**TeO2 (P4_32_12): steering its volume per atom with the biaxial strain in the (001) plane**

For TeO2 (P4_32_12), the goal is a volume per atom of 15.95 Å³, with a tolerance of 0.04 Å³. The setting to vary is the biaxial strain in the (001) plane, and each run is a PBE calculation in VASP. The available runs cover -1.6, -0.8, 0, +0.8 and +1.6 % and nothing in between.

The first run, at +1.6 %, gives 16.18 Å³. It is known that stretching a crystal usually gives it more volume. With the current value too high, the search moves to +0.8 % and obtains 15.96 Å³. With the target reached within the tolerance, no further runs are needed. In total the search took two runs.